The goal is a band gap of 1.060 eV, within 0.100 eV. The candidates are 10 crystals that contain zinc. We compute them one by one using HSE06 in the unnamed plane-wave code. The atoms were not relaxed in these runs. That step had been done before, with r2SCAN.

We do know the mean atomic mass of every candidate. The table lists it:

```json
[
  {"candidate": "Cu2ZnSnS4", "structure": "P-42m", "mean atomic mass (u)": 55},
  {"candidate": "MgZn2Cu", "structure": "P4/mmm", "mean atomic mass (u)": 55},
  {"candidate": "ZnGaAgSe3", "structure": "Cm", "mean atomic mass (u)": 80},
  {"candidate": "ZnSe", "structure": "zinc blende", "mean atomic mass (u)": 72},
  {"candidate": "ZnCdC2N4", "structure": "P-3m1", "mean atomic mass (u)": 32},
  {"candidate": "MgZn2O3", "structure": "P3m1", "mean atomic mass (u)": 34},
  {"candidate": "CdZnS2", "structure": "Pmn2_1", "mean atomic mass (u)": 60},
  {"candidate": "ZnO", "structure": "R3m", "mean atomic mass (u)": 41},
  {"candidate": "SrZnO2", "structure": "Pnma", "mean atomic mass (u)": 46},
  {"candidate": "ZnCuAgSnSe4", "structure": "I-4", "mean atomic mass (u)": 84}
]
```

Earlier results give us a hint for crystals that contain zinc. Those with a higher mean atomic mass mostly have a smaller band gap. We let this guide the choice. The search begins with ZnCuAgSnSe4. Its band gap is 0.531 eV. Too low. We move to ZnGaAgSe3, whose mean atomic mass is lower at 80 u. That gives 1.098 eV. This meets 1.060 eV within the tolerance. So the search has found its crystal.